## Selecting from crystals that contain indium by formation energy

Calculations with PBE in Quantum ESPRESSO 7.5 are used to find which of 8 crystals that contain indium has a formation energy of -0.7140 eV/atom. Candidates are taken one by one, and a deviation of up to 0.0300 eV/atom is accepted.

The table below gives the mean nearest-neighbour distance of every candidate, taken from earlier calculations.

| candidate | mean nearest-neighbour distance (Å) |
|---|---|
| YInN2 (P4/nmm) | 2.304 |
| InAgAsCl (I2_12_12_1) | 2.594 |
| In3Ag7 (C2) | 2.948 |
| In5SbP4 (Imm2) | 2.609 |
| YAl2In2N5 (Cm) | 1.998 |
| BaIn4Sn3 (P4/mmm) | 3.180 |
| GaIn2N3 (Cmc2_1) | 2.072 |
| In2SiGeO7 (Imma) | 1.910 |

Previous results for crystals that contain indium suggest a link: a larger mean nearest-neighbour distance mostly comes with a higher formation energy. The choice of candidates follows this. The first candidate is GaIn2N3. Its formation energy comes out as -0.0654 eV/atom. Too high. The search moves to a smaller mean nearest-neighbour distance and takes In2SiGeO7 (1.910 Å). Its result is -1.8518 eV/atom. The last two results, on a straight line, point to a mean nearest-neighbour distance of about 2.013 Å. Among those left, YAl2In2N5 is closest with 1.998 Å. Its result is -0.7210 eV/atom. The result meets the target value -0.7140 eV/atom. This crystal is the one sought, found after three runs.